# Searching crystals of 5 elements for a wanted band gap

Which crystal should we pick? The candidates are 11 crystals of 5 elements. The goal is a band gap of 1.284 eV, within 0.090 eV. We compute the band gap of each candidate separately, with PBEsol in GPAW.

Before we start, here is the formation energy of each candidate, taken from earlier calculations.

| candidate | structure | formation energy (eV/atom) |
|---|---|---|
| SnPbSb2Cl2O4 | Amm2 | −1.3281 |
| Al2GaInSeS5 | Pm | −0.7642 |
| TaNbVSbO10 | Pm | −2.1660 |
| Na2MgSnSe3S | Cm | −0.8571 |
| ScGe2BiTe4Se | Cm | −0.4126 |
| Nb2Co2NiPtSi4 | C222 | −0.5854 |
| BaSrMgTeO6 | F-43m | −2.3944 |
| BaZrHfSnO6 | Fmm2 | −2.9485 |
| AlGaIn4Sb4As2 | Cm | −0.1275 |
| Ba4HfNb2SnO12 | P4/mmm | −2.8826 |
| CsRbInAgCl6 | F-43m | −1.4340 |

Here a rule from crystals of 5 elements helps. As the formation energy goes up, the band gap mostly goes down in these crystals. We choose accordingly.

Our first calculation is for CsRbInAgCl6. It gives 0.767 eV. With the result below the target, the search moved to TaNbVSbO10, whose formation energy is lower at −2.1660 eV/atom, and obtained 1.233 eV. We have found the crystal we were looking for. The search is over.